# Finding the strain along [100] under uniaxial stress at which Ni3PtSi3Ge (Pm) reaches the wanted uniaxial stress

At what strain along [100] under uniaxial stress does the uniaxial stress of Ni3PtSi3Ge (Pm) come to 4.9 GPa, within 0.5 GPa? The runs below, done with PBEsol in Quantum ESPRESSO 7.5, answer this. I should say that runs are possible at -3, -1.5, +1.5 and +3 % and at nothing in between.

At −3 %, the first calculation gave −5.7 GPa. Up to now the value is too low. It is known that more stretching needs more tensile stress. Following that, the search moves on to −1.5 %, where the result is −2.9 GPa. A straight line through the last two runs reaches the target at about +2.7 %. The nearest setting available is +3 %, which gave 5.2 GPa. This result is close enough to 4.9 GPa, so no further runs are needed. The search took three runs in total.

The table below lists every run from the steps above, in the order they were done.

| strain (%) | uniaxial stress (GPa) |
|---|---|
| −3 | −5.7 |
| −1.5 | −2.9 |
| 3 | 5.2 |